PBE calculations in SIESTA are used to find the thickness of a film with (11-20) faces at which the mean nearest-neighbour distance of CdZnS2 (R3m) equals 2.3944 Å to within 0.0005 Å. Runs are available at 5.9, 7.9, 9.9 and 11.8 Å and at no other settings.

The first run, at 7.9 Å, gives 2.3823 Å. The value lies below the target. One point does not show the direction of change, so we try 9.9 Å next and get 2.3933 Å. Since the last step helped but did not go far enough, we move on in the same direction to 11.8 Å. The result is 2.3945 Å. This is within the tolerance, so the search is complete.